The search covers 10 crystals that contain niobium, with a mean nearest-neighbour distance of 2.182 Å, within 0.020 Å, as the aim. One candidate at a time is calculated with MACE-MPA-0 in MACE.

The candidates and their known mean atomic mass are these:

| candidate | structure | mean atomic mass (u) |
|---|---|---|
| NbReB | Fmmm | 96.6 |
| Li2Ti3NbO8 | R-3m | 27.0 |
| Ta3Nb4VC8 | Cm | 66.3 |
| Ta2Nb2SiC3 | R3m | 76.5 |
| Ta2Nb2MoC5 | R-3m | 70.4 |
| NbCo3 | P6_3/mmc | 67.4 |
| Zr3NbO8 | Pmm2 | 41.2 |
| Li2NbSbO6 | Amm2 | 32.5 |
| K2NbBiO6 | R3 | 47.6 |
| NbBO4 | I4_1/amd | 28.0 |

Earlier results for crystals that contain niobium show that those with a higher mean atomic mass mostly have a larger mean nearest-neighbour distance. The choice of candidate follows this rule. The calculation for NbCo3, taken first, yields 2.497 Å. Since the result lies above the target, the next candidate should have a lower mean atomic mass. The choice is Zr3NbO8 (41.2 u), giving 2.064 Å. A straight line through the two latest results suggests a mean atomic mass near 48.3 u. The remaining crystal closest to it is K2NbBiO6 (47.6 u), with a result of 2.173 Å. This crystal is therefore the one sought, found after three runs.